### Tuning the in-plane stress of Zn2SeS (P3m1) by biaxial strain in the (0001) plane

Runs with r2SCAN in VASP are used to find the biaxial strain in the (0001) plane at which Zn2SeS (P3m1) reaches an in-plane stress of −2.5 GPa. A deviation of up to 0.2 GPa is accepted. The settings available for runs are -1.6, -0.8, +0.8 and +1.6 %, and no others.

A run at −0.8 % comes first. It gives −1.2 GPa.

The current value is too high. The next setting follows from physics, because more stretching needs more tensile stress. We choose −1.6 %. It yields −2.5 GPa. This is close enough to the target of −2.5 GPa. The search is complete.